### What biaxial strain in the (010) plane gives Y2HfTiO7 (Cm) the minimum direct gap we want?

At which biaxial strain in the (010) plane does the minimum direct gap of Y2HfTiO7 (Cm) reach 4.323 eV, give or take 0.005 eV? Calculations with PBE in Quantum ESPRESSO can answer that. Only -3, -2, -1 and 0 % are available as settings for the runs.

The first run, at 0 %, gives 4.349 eV. The opening run sat at one end of the range of settings, and its value was too high. With only one direction left to explore, we move to -1 %, which produces 4.336 eV. On a straight line through the last two points, the target sits at about -2.0 %. The closest setting available is -2 %, with a result of 4.313 eV. No setting hits the target. The target of 4.323 eV lies between the results for -2 % and -1 %, two neighbouring settings, yet neither comes within the tolerance. The closest is -2 %, at 4.313 eV. A straight line between the two results would reach the target at about -1.6 %.